At which pressure does the longitudinal speed of sound of ScSb (rock salt) equal 4.82 km/s, within 0.01 km/s? Calculations with PBEsol in VASP settle it. Only 0, 1.5, 3 and 4.5 GPa can be used. Other settings are not available for runs.

The opening run uses 0 GPa. It yields 4.65 km/s. The first run used the setting at one end of the range. Its value was too low. Only settings on one side remain. The next run uses 3 GPa. It gives 4.83 km/s. The target is met. The search ends here, after two runs.